Finding a suitable ionisation energy among films that contain strontium

We have 13 films that contain strontium and want one with an ionisation energy of 6.927 eV, within 0.200 eV. The ionisation energy is calculated for one candidate at a time, with PBEsol using VASP.

The following table shows the band gap of the candidates, as found in earlier calculations.

```
candidate        crystal structure                   film  band gap (eV)
SrSb2O6(10-11)               P-31m                 14.0 Å          2.184
Sr5TeSe4(100)                 I4/m                  9.9 Å          1.969
Sr2MgH6(10-10)               P-3m1                 18.7 Å          1.641
BaSrCuO3(010)                 Imm2                  8.1 Å          0.658
SrSe(110)                rock salt                 11.0 Å          1.627
SrCaSn(010)                   Pnma                 10.3 Å          0.251
SrBiSbO6(11-20)               P312                 10.9 Å          1.141
SrF2(111)                 fluorite                 13.3 Å          6.486
BaSrO2(11-20)                P-6m2                  7.3 Å          1.046
SrCd2SbP(11-20)                  –  9 Å, P at the surface          0.515
Sr4MgZnN4(100)                Cmmm                 10.8 Å          0.193
SrTe(110)                rock salt                  4.7 Å          2.303
SrZnAsF(100)                P4/nmm                  6.1 Å          0.514
```

Among films that contain strontium, earlier results show a general pattern: where the band gap is larger, the ionisation energy is mostly higher as well. This helps guide the search. The search starts with SrZnAsF(100), which gives 3.521 eV. Below the target: a larger band gap is needed, and SrSb2O6(10-11), at 2.184 eV, gives 6.850 eV. This crystal therefore meets the target, and the search stops after two runs.